Among 12 crystals of three elements, a crystal is sought whose maximum zone-centre phonon frequency without LO shift equals 467.3 cm⁻¹ to within 20.0 cm⁻¹. Candidates are calculated one after the other with r2SCAN in VASP 6.6.1.

The table below gives, for each candidate, the mean nearest-neighbour distance from earlier calculations.

```
candidate	structure	mean nearest-neighbour distance (Å)
Rb2PtC2	P-3m1	2.1654
ScAlAu	half-Heusler	2.7301
KGdO2	R-3m	2.4597
CaMgSi	Pnma	2.8497
BaZrN2	R-3m	2.4186
ZrCoBi	half-Heusler	2.6783
HfWC	P3m1	2.1851
Ga2TeS	P4/mmm	2.7891
LiAgO	half-Heusler	2.3139
SiSn6O8	F-43m	1.9413
NbV3C4	Pm-3m	2.1263
Ga3As2P	I-4m2	2.4131
```

For crystals of three elements, earlier results indicate that the maximum zone-centre phonon frequency without LO shift is mostly lower where the mean nearest-neighbour distance is larger. The choice of the next candidate follows this. The search begins with Rb2PtC2, which gives 1823.7 cm⁻¹. With the value too high, CaMgSi is chosen next for its larger mean nearest-neighbour distance of 2.8497 Å. Its result is 300.9 cm⁻¹. A straight line through the last two results puts the target at a mean nearest-neighbour distance of about 2.7749 Å. Ga2TeS comes nearest among those left, at 2.7891 Å. It gives 192.7 cm⁻¹. Contrary to expectation from the rule of thumb, the result for Ga2TeS moved away from the target. The mean nearest-neighbour distance is thus only a partial guide, and the search goes on. Since the value is too low, a candidate with a smaller mean nearest-neighbour distance follows, namely ZrCoBi with 2.6783 Å. The calculation gives 217.9 cm⁻¹. The result lies below the target. Moving to a smaller mean nearest-neighbour distance, the next candidate is BaZrN2, at 2.4186 Å, and it gives 578.7 cm⁻¹. A straight line through the last two results puts the target at a mean nearest-neighbour distance of about 2.4988 Å. Of those left, KGdO2 comes nearest (2.4597 Å), and it gives 466.3 cm⁻¹. This crystal is the one looked for, and no further candidates need to be examined.